## Finding the strain along [100] under uniaxial stress at which ZnSiN2 (Pna2_1) reaches a set transverse strain

Using PBEsol in VASP, runs at several settings of strain along [100] under uniaxial stress are made until the transverse strain of ZnSiN2 (Pna2_1) lies within 0.040 % of −0.352 %. Runs can be done only at -1.5, -0.75, +0.75 and +1.5 %.

Run one is made at −1.5 % and gives 0.372 %.

The value so far is too high. Since a crystal that is stretched in one direction usually shrinks across it, the next setting is +0.75 %, which gives −0.181 %.

Drawing a straight line through the last two results puts the target at about +1.45 %, so +1.5 % is run next and gives −0.356 %.

That result is close enough to the target of −0.352 %, and the search stops after three runs.